**Search among crystals of space group P3m1 for a crystal with the wanted minimum direct gap**

Aim: find among 10 crystals of space group P3m1 one whose minimum direct gap is 2.22 eV, within 0.07 eV. Candidates are run one by one with RPBE in VASP. The crystal structures had been relaxed beforehand with PBE.

Below, for each candidate, is its mean atomic mass, which is known beforehand.

```
candidate  mean atomic mass (u)
GaAlN2                    31.18
Si3Ge5                    55.93
MgZnSeS                   50.18
AlInAsP                   61.92
AlGa2N3                   34.74
SiGe                      50.36
InAlN2                    42.45
Cd2TeSe                  107.85
Zn2SeS                    60.45
GeSnC2                    53.84
```

Earlier results for crystals of space group P3m1 show that those with a higher mean atomic mass mostly have a smaller minimum direct gap, which guides the choice here.

A first run on MgZnSeS returns a minimum direct gap of 2.06 eV. As the result is below the target, the next candidate should have a lower mean atomic mass. InAlN2, at 42.45 u, comes out at 0.64 eV. The rule of thumb fails for InAlN2, whose result is further off than before. So more than mean atomic mass is at work here. Carrying on. As the result is below the target, the next candidate should have a lower mean atomic mass. GaAlN2, at 31.18 u, comes out at 2.64 eV. The last two results, joined by a straight line, point to a mean atomic mass of about 33.55 u. Running AlGa2N3 (34.74 u), the nearest remaining, gives 2.18 eV. This crystal is the one sought, and the search ends.